The search covers 10 films that contain arsenic, looking for an electron affinity of 4.446 eV within 0.040 eV. I calculated the electron affinity for one candidate at a time, with PBE+D3(BJ) in CP2K. The crystal structures themselves had been relaxed beforehand with a different method, PBE. Previous calculations provide the band gap of all candidates, as follows:

```
candidate,crystal structure,film,band gap (eV)
Al3SbAsP(010),Imm2,4.1 Å,1.40
Ga2AsN(11-20),P3m1,7.3 Å,0.55
Al4GaAs5(11-20),R3m,6.1 Å,0.34
GaAlAs2(11-20),R3m,4.1 Å,1.74
Al2Ga3As3P2(11-20),R3m,8.0 Å,1.15
GaInAs2(11-20),P3m1,8.4 Å,1.15
Al2In3Sb3As2(100),Imm2,4.4 Å,1.05
BAs(110),zinc blende,15.3 Å,0.39
Al3In2As3P2(11-20),R3m,8.2 Å,1.31
Ga2In3As5(010),Cm,8.5 Å,0.92
```

A helpful pattern from earlier work on films that contain arsenic is that those with a larger band gap mostly have a smaller electron affinity. We can use that to decide which candidate to try.

Starting with BAs(110), the calculated electron affinity is 4.682 eV. That is too high, so the next candidate should have a larger band gap: Ga2AsN(11-20), with a band gap of 0.55 eV. It gives 4.425 eV. This crystal is the answer, since its result is within the tolerance of the target.